Finding a crystal with a set defect formation energy among point defects in crystals that contain magnesium

Out of 13 point defects in crystals that contain magnesium, we want the one with a defect formation energy of 2.444 eV within 0.300 eV. The defect formation energy comes from SevenNet-0 calculations in SevenNet 0.13.0, done candidate by candidate.

Before starting, it helps to have the outward shift of the neighbours of each candidate at hand. These values come from earlier calculations:

| candidate | crystal structure | defect | mean outward shift of neighbours (Å) |
|---|---|---|---|
| Mg2Hf3O8 | P6_3mc | Hf vacancy, cell of 25 atoms | 0.3 |
| Mg3ZnO4 | R-3m | Zn vacancy, cell of 31 atoms | 0.1 |
| MgZnSnO4 | Imma | Zn-on-Mg antisite, cell of 28 atoms | 0.0 |
| Mg2Ga3InO8 | R-3m | Mg vacancy, cell of 27 atoms | 0.1 |
| MgAl2O4 | Imma | Mg vacancy, cell of 27 atoms | 0.1 |
| MgZn2SeS2 | P3m1 | Mg vacancy, cell of 23 atoms | −0.1 |
| MgZn3O4 | I-42m | Mg-on-Zn antisite (site 1 of 2), +2.4% biaxial strain in the (001) plane, cell of 32 atoms | 0.0 |
| MgSiN2 | P3m1 | Si vacancy, cell of 35 atoms | 0.3 |
| CaMgHf2P4 | P4/mmm | Mg vacancy, cell of 31 atoms | 0.0 |
| MgZnCd2S4 | P3m1 | Cd-on-Zn antisite, +0.5% biaxial strain in the (0001) plane, cell of 32 atoms | 0.1 |
| MgGeO3 | Cm | Mg vacancy (6-fold site), cell of 29 atoms | 0.2 |
| Mg3CuO4 | Pm-3m | O vacancy (next to 6 Mg), cell of 31 atoms | 0.1 |
| MgZnSe2 | P3m1 | Se vacancy (next to 3 Mg and 1 Zn), cell of 35 atoms | −0.4 |

A useful guide for point defects in crystals that contain magnesium: in earlier results, a larger outward shift of the neighbours mostly came with a higher defect formation energy. We choose candidates with this in mind.

1. The first candidate is the Mg vacancy in MgGeO3. Its defect formation energy comes out as 7.105 eV.
2. To bring the value down we choose a smaller outward shift of the neighbours: the Zn-on-Mg antisite in MgZnSnO4 has 0.0 Å and gives 2.510 eV.

The result lies within the tolerance, so this crystal is the one we wanted.